## The biaxial strain in the (010) plane at which TiTa5Ru6 (P2/m) reaches a given mean nearest-neighbour distance

The question here is what biaxial strain in the (010) plane brings the mean nearest-neighbour distance of TiTa5Ru6 (P2/m) to 2.6409 Å, within 0.0030 Å. Runs with MACE-MPA-0 in MACE 0.3.16 are used to find it. The settings covered by the runs are -3, -2, -1 and 0 %. No other settings can be checked with this data.

The search starts at 0 %, where the result is 2.6608 Å. Because stretching a crystal usually moves its atoms apart, a value that is too high tells us which side to search next. The next setting is −2 %, with a result of 2.6178 Å. From a straight line through the last two points, the target lies at about −0.9 %. The run at −1 %, which is closest to that, gives 2.6423 Å. Since this falls within the tolerance, the search is complete.